## Finding the biaxial strain in the (10-10) plane that gives InP (wurtzite) the wanted volume per atom

For InP (wurtzite), the volume per atom should come to 25.050 Å³, within 0.050 Å³, and the task is to find the biaxial strain in the (10-10) plane that does this. Calculations are made with HSE06 in VASP 6.6.1. Runs are possible only at the following settings: -2.4, -1.6, -0.8 and 0 %.

At 0 % the result is 25.650 Å³. The value so far is too high. Since stretching a crystal usually gives it more volume, the next run moves to −1.6 %, which gives 25.139 Å³. Closer, but not there yet. I continue to −2.4 % and get 24.889 Å³. Result: no suitable setting. −2.4 % and −1.6 % are adjacent, and the target of 25.050 Å³ falls between their values, though neither is within the tolerance. Of the two, −1.6 % is closer, giving 25.139 Å³. Linear interpolation suggests the target would be met at about −1.88 %.

The runs described so far are listed below in the order in which they were done.

| strain (%) | volume per atom (Å³) |
|---|---|
| 0 | 25.650 |
| −1.6 | 25.139 |
| −2.4 | 24.889 |